We looked for the biaxial strain in the (001) plane that brings the volume per atom of ScTaSiGeO8 (I-4m2) to 11.16 Å³ (tolerance 0.02 Å³), calculating with r2SCAN in VASP. Calculations can only be run at the following settings: 0, +0.8, +1.6 and +2.4 %.

The run at 0 % comes out at 10.84 Å³. The current value is too low. As stretching a crystal usually gives it more volume, +0.8 % is the sensible next step, and it gives 10.96 Å³. A straight line through the last two runs reaches the target at about +2.13 %. The nearest available setting is +2.4 %, which gives 11.20 Å³. The target is enclosed by +0.8 % and +2.4 %. A run at +1.6 %, between them, yields 11.08 Å³. Neither +1.6 % nor +2.4 % gets within the tolerance of the target, although 11.16 Å³ lies between their results and the two settings are neighbours. The nearer is +2.4 %, giving 11.20 Å³. Interpolating linearly gives about +2.13 %.